At which strain along [010] under uniaxial stress does the volume per atom of MoAs (Pnma) come to 15.96 Å³, within 0.01 Å³? Calculations with PBEsol in the unnamed code answer this. Runs are possible at -0.75, 0, +0.75 and +1.5 % only.

At +0.75 %, the first calculation gives 15.91 Å³. The value so far is too low. Since stretching a crystal usually gives it more volume, the search moves to +1.5 %, which gives 15.96 Å³. This result is close enough to 15.96 Å³, and the search ends after two runs.